Rh (fcc): matching a target volume per atom through the pressure

In this example we wanted to know at which pressure the volume per atom of Rh (fcc) reached 13.387 Å³, within 0.020 Å³. We answered this with PBEsol calculations in VASP 6.6.1. We could only run calculations at 0, 2.5, 5, 7.5 and 10 GPa, so we limited the search to these settings.

We began with a run at 0 GPa, which gave 13.494 Å³. At this point the value was too high. We knew that pressure lowers the volume per atom, so we chose 5 GPa as the next setting, on the side that this pointed to. It gave 13.277 Å³. A linear estimate from the last two runs put the target near 2.5 GPa. We used 2.5 GPa, the closest setting we could take, and obtained 13.382 Å³. This met the target of 13.387 Å³ within the tolerance, so we stopped.